**The effective hole mass of crystals that contain boron and the search for a wanted value**

Which of 10 crystals that contain boron has an effective hole mass of 0.663 mₑ, within 0.060 mₑ? To answer this, PBEsol calculations are run in SIESTA on one candidate after another. The crystal structures used here had been relaxed beforehand with r2SCAN. Earlier calculations give the minimum direct gap for each candidate, as shown in the following table.

| candidate | minimum direct gap (eV) |
|---|---|
| Ba2HgB2O6 (R-3m) | 1.836 |
| Sc2In2BN5 (R3m) | 1.333 |
| B3AsP2 (I-4m2) | 1.030 |
| AlGa3B2N6 (Cm) | 2.883 |
| B3AsO6 (C2) | 4.850 |
| B5Sb3As2 (Imm2) | 0.827 |
| NaCdBO3 (C2/c) | 2.028 |
| Ga3B2P5 (R3m) | 0.705 |
| NaZnBO3 (C2/c) | 3.068 |
| Al2BN3 (P6_3mc) | 4.740 |

Earlier results suggest a useful rule for crystals that contain boron: where the minimum direct gap is larger, the effective hole mass is mostly larger as well. The search followed this rule in choosing candidates.

The search begins with Ga3B2P5, for which the calculation gives 0.258 mₑ. As this is below the target, the next candidate is Sc2In2BN5, whose minimum direct gap of 1.333 eV is larger. Its calculation yields 0.687 mₑ. Since this lies within the tolerance, the crystal in question is the one sought, and the search stops after two runs.